### Searching crystals of space group R3 that contain silicon for a target volume per atom

Among 11 crystals of space group R3 that contain silicon, we look for a volume per atom of 11.433 Å³ within 0.090 Å³, computing each candidate with PBEsol in Quantum ESPRESSO.

The candidates and their known mean atomic mass are:

```
candidate   mean atomic mass (u)
Co3NiSi4                   43.48
Ni3RuSi3Ge                 54.25
Si3Ge3N8                   29.59
NiIr3Si4                   93.46
Mg2SiGeSe6                 62.32
Co3WSi3Ge                  64.69
Co7NiSi8                   43.49
Co3PtSi4                   60.53
VCr3Si4                    39.91
Ti3Si3N8                   24.28
CaMgSiCO6                  20.05
```

Earlier results indicate that, among crystals of space group R3 that contain silicon, the volume per atom is mostly larger when the mean atomic mass is higher. We let this guide the search.

1. For Mg2SiGeSe6, the first candidate, we obtain a volume per atom of 21.674 Å³.
2. Too high. Next comes CaMgSiCO6, with a lower mean atomic mass of 20.05 u. We obtain 11.462 Å³.

This crystal matches the target of 11.433 Å³, and the search stops after two runs.